Finding the strain along the line at right angles to a shortest lattice vector under uniaxial stress that sets the minimum direct gap of ZrSnS4 (single layer)

Worked exercise: using GLLB-SC in GPAW 26.7.0, determine the strain along the line at right angles to a shortest lattice vector under uniaxial stress for which the minimum direct gap of ZrSnS4 (single layer) equals 1.827 eV to within 0.006 eV. Before these calculations were made, each structure was relaxed using PBEsol. We are restricted to the settings 0, +0.75, +1.5 and +3 %, since runs are possible at these and at no others.

Starting at 0 %, the result is 1.860 eV. The opening run, at an extreme setting, gave too high a value. That leaves settings on a single side. Next is +0.75 %, with a result of 1.829 eV. This lies within the tolerance, so we are finished after two runs.